The aim is to find the share of Li replaced by Na at which the lattice parameter a of LiH (rock salt) comes to 4.43 Å, within 0.04 Å, using PBEsol calculations in VASP. Calculations can be carried out only at the following settings: 0, 25, 50, 75 and 100 %.

The first run, at 100 %, gives 4.79 Å.

With the first run at the end of the available range and its result too high, all remaining candidates lie on one side. 50 % is tried next and gives 4.46 Å. That result lies within the tolerance, so the search stops here after two runs.